**Which of the crystals that contain sulfur reaches a chosen band gap**

This section searches 11 crystals that contain sulfur for a band gap of 1.79 eV, with a tolerance of 0.08 eV. We compute the band gap of one candidate after another with HSE06+D3(BJ) in VASP. Before these calculations, we relax the crystal structures with PBE.

The following table lists the mean atomic mass of each candidate, which is known beforehand.

| candidate | structure | mean atomic mass (u) |
|---|---|---|
| MgZn3Se2S2 | Pm | 55 |
| Mg6Te3Se2S | P-62m | 60 |
| ZnCd2S3 | P3m1 | 64 |
| CuInS2 | P3m1 | 61 |
| CdHgSeS | P3m1 | 106 |
| Mg3ZnHg2S6 | P3m1 | 61 |
| Cs5AgS3 | P-62m | 97 |
| La2TeSO2 | Aem2 | 78 |
| Cd2SeS | P3m1 | 84 |
| Zn8Te5Se2S | Pm | 84 |
| SiGeSN2 | Cm | 32 |

The choice of the next candidate follows a trend seen in earlier results for crystals that contain sulfur: a higher mean atomic mass mostly comes with a smaller band gap. We take CuInS2 first and obtain a band gap of 0.00 eV. The value lies below the target. We therefore choose SiGeSN2, with a lower mean atomic mass of 32 u, and obtain 4.22 eV. From a linear estimate through the last two points, the target requires a mean atomic mass near 49 u. The nearest remaining candidate is MgZn3Se2S2, at 55 u, which gives 2.71 eV. Since the result exceeds the target, the next candidate has a higher mean atomic mass. We take Mg6Te3Se2S (60 u) and find 1.85 eV. With this crystal the search reaches its goal. It takes four runs in all.